## Picking a candidate from crystals that contain aluminium by band gap

This memo tracks a search through 10 crystals that contain aluminium for a band gap of 2.78 eV, within 0.06 eV. Each candidate is run separately with r2SCAN0 in VASP. Before these calculations, the structures were relaxed with a different method, PBE.

Each candidate's mean atomic mass is known beforehand and is listed here.

```
candidate,structure,mean atomic mass (u)
Al3SbAs2,Pm,58.76
Li3AlMo2As2O14,P-1,27.89
ScAlN2,P4/mmm,24.99
AlGaSe3,Cc,66.72
Al2In3As5,Imm2,77.30
Al2GaSb3,Cm,81.49
AlTlH4,C2/c,39.23
AlGaCu2O4,P-3m1,35.97
Sc4AlInN6,Cmmm,33.81
Y2ScAlN4,P2/m,38.22
```

Within crystals that contain aluminium, the band gap is mostly smaller when the mean atomic mass is higher, based on earlier results. We lean on that here.

First up is AlGaCu2O4, with a band gap of 3.68 eV.

Above target, so on to Al3SbAs2, where the mean atomic mass is higher (58.76 u). It gives 2.58 eV.

The result is below target, so a lower mean atomic mass is called for. AlTlH4 has 39.23 u and comes out at 2.75 eV.

This is the crystal we were looking for, so the search stops after three runs.